# Selecting one of the crystals that contain antimony by its mean nearest-neighbour distance

The question was which of 12 crystals that contain antimony had a mean nearest-neighbour distance of 2.4756 Å, within 0.0100 Å. The mean nearest-neighbour distance was calculated with AM05 in VASP, one candidate at a time.

Already known for all candidates was the mean atomic mass, as shown in the following table.

| candidate | structure | mean atomic mass (u) |
|---|---|---|
| In4BiSbP2 | Pmm2 | 106 |
| MgCuSb | half-Heusler | 70 |
| MgPtSb | half-Heusler | 114 |
| AlGa4Sb5 | I-4m2 | 91 |
| Al10Sb5As2P3 | Pm | 56 |
| Nb6BiSb | Pm-3 | 111 |
| Al10Sb3As2P5 | Pm | 47 |
| In7Au4Sb | P-43m | 143 |
| Ga3SbAs2 | I-4m2 | 80 |
| Zn3Sb2 | Pn-3m | 88 |
| In4Sb3P | P-43m | 107 |
| GeSb2Te4 | I-4m2 | 118 |

Among crystals that contain antimony, a higher mean atomic mass had mostly gone with a larger mean nearest-neighbour distance in earlier results. The choice of candidates followed this trend.

For Zn3Sb2, the first candidate, the mean nearest-neighbour distance was 2.7094 Å.

As the value was above the target, Al10Sb3As2P5 was calculated next, having a lower mean atomic mass, 47 u. It gave 2.4291 Å.

A straight line through the two most recent results met the target at a mean atomic mass of about 54 u. Since Al10Sb5As2P3 came nearest with 56 u, it was taken next and gave 2.4794 Å.

This crystal matched the target, and the search was complete after three runs.